The aim here is to find the strain along [100] under uniaxial stress at which the minimum direct gap of BaSrZr2O6 (Pmm2) reaches 3.53 eV within 0.01 eV, using PBEsol calculations in Quantum ESPRESSO 7.5. Runs are available at -3, -2, -1 and 0 % and at no other settings, which means the setting in question can only be one of these.

The first run, at -3 %, gives 3.62 eV. With the first run placed at an extreme setting and its result too high, the remaining choices all lay on one side of it. The search therefore continued with -1 %, and the result there was 3.53 eV. This satisfies the tolerance, and the search is complete.